Goal: find the pressure at which NaCNO (R3m) has a mean nearest-neighbour distance of 1.4697 Å (±0.0030 Å). All runs used PBEsol in VASP 6.6.1. Runs are only available at 0, 4, 8 and 12 GPa.

I started at 0 GPa and got 1.5114 Å.
Since pressure usually brings the atoms closer together and the value so far is too high, 8 GPa is the next setting to try. It gives 1.4708 Å.
Close enough to 1.4697 Å, so that ends the search after two runs.